The aim was to identify the pressure at which Ag (fcc) has a Fermi velocity of 14.434 ×10⁵ m/s, within 0.020 ×10⁵ m/s. To this end, PBEsol calculations were carried out with VASP 6.6.1. The search is limited to the values 0, 3, 6 and 9 GPa, at which calculations can be performed.

The first calculation, performed at 0 GPa, yielded 14.215 ×10⁵ m/s.
The first run was performed at an end of the range of settings and fell short of the target. The remaining candidates therefore lay on one side only, and the calculation was repeated with 6 GPa, giving 14.426 ×10⁵ m/s.
The deviation from the target of 14.434 ×10⁵ m/s is smaller than the tolerance, and the search was stopped at this point.